The task is to find the biaxial strain in the (110) plane at which Cr2FeRuN (P4/mmm) has a density of 8.405 g/cm³. A result within 0.020 g/cm³ counts. We use PET-OMat-S in UPET 0.3.1. Our choice is limited to -1, 0, +1 and +2 %. Any other setting is outside what we can compute.

Our starting point is 0 %. There the value is 8.476 g/cm³. Physics tells us that stretching a crystal usually lowers its density. The value is too high, so we step to +2 %. The result is 8.236 g/cm³. A linear estimate from the last two runs puts the target near +0.6 %. We take the closest setting we have, +1 %. The result is 8.355 g/cm³. None of the settings gives a result within the tolerance. The target of 8.405 g/cm³ is bracketed by the neighbours 0 % and +1 %. Of these, +1 % comes closest, with 8.355 g/cm³. If we join the two results by a straight line, the target sits at about +0.6 %.